Using optB86b-vdW in VASP, the density of states near the Fermi level is calculated for candidates from 8 crystals of space group P4/nmm in turn until one lies within 0.03 states/eV per atom of 1.02 states/eV per atom. The crystal structures were relaxed with r2SCAN before these calculations. For each candidate, the mean atomic mass is available in advance:

```
candidate  mean atomic mass (u)
TiHg                      124.2
NaAlGe                     40.9
TiAu                      122.4
ZrCoBC                     43.2
Zn2SeS                     60.4
TiPd                       77.1
TiPt                      121.5
SrCu2Sb2                   91.6
```

For crystals of space group P4/nmm, earlier results link a higher mean atomic mass with a higher density of states near the Fermi level in most cases. Candidates are picked on that basis.

1. The first candidate is TiAu, with a density of states near the Fermi level of 0.54 states/eV per atom.
2. Since the value is below the target, a crystal with a higher mean atomic mass is chosen next. This is TiHg (124.2 u), which gives 1.02 states/eV per atom.

After two runs, TiHg gives 1.02 states/eV per atom and meets the target.